### Target minimum direct gap within crystals of space group I4_1/amd

Which of these 12 crystals of space group I4_1/amd has a minimum direct gap of 5.557 eV, give or take 0.300 eV? We work through them one by one with HSE06@PBE runs in GPAW 26.7.0. Structures come from an earlier relaxation with r2SCAN. Here is the mean atomic mass for every candidate, known before the search:

```
candidate	mean atomic mass (u)
LiInS2	46
AuBr	138
LiInO2	38
LuPO4	45
AuCl	116
AuF	108
SnO2	50
SrAg2O2	67
LiAlO2	16
LiInSe2	70
LiGaO2	27
HfSiO4	45
```

Earlier results for crystals of space group I4_1/amd show that those with a higher mean atomic mass mostly have a smaller minimum direct gap, which helps pick the next candidate.

We started with SnO2. Its minimum direct gap comes out at 3.788 eV. Below target. Next is LiGaO2, with a lower mean atomic mass (27 u). Result: 5.389 eV. That settles it: this is the crystal we were looking for.